# Finding the strain along [001] under uniaxial stress that gives YNbO4 (P2_1) the wanted band gap

I want to find the strain along [001] under uniaxial stress at which YNbO4 (P2_1) has a band gap of 2.63 eV, to within 0.01 eV. The runs use PBEsol in VASP. The calculations can be set up at 0, +0.75, +1.5 and +2.25 %, and at no other settings.

Starting at +2.25 %, the calculation gives 2.73 eV. The value from the first run, taken at an end of the range, was too high. The settings left to try all lie on the same side of it. Of these, +0.75 % is next, with a result of 2.65 eV. Still short of the target in the same direction. The run at 0 % gives 2.59 eV. The search ends without a match. The target of 2.63 eV lies between the results of 0 % and +0.75 %, which are neighbours among the available settings, yet both fall outside the tolerance. +0.75 % comes closest, at 2.65 eV. Interpolating linearly between the two gives about +0.50 % for the target.

Below is the full list of these runs, in the order in which they were run.

| strain (%) | band gap (eV) |
|---|---|
| 2.25 | 2.73 |
| 0.75 | 2.65 |
| 0 | 2.59 |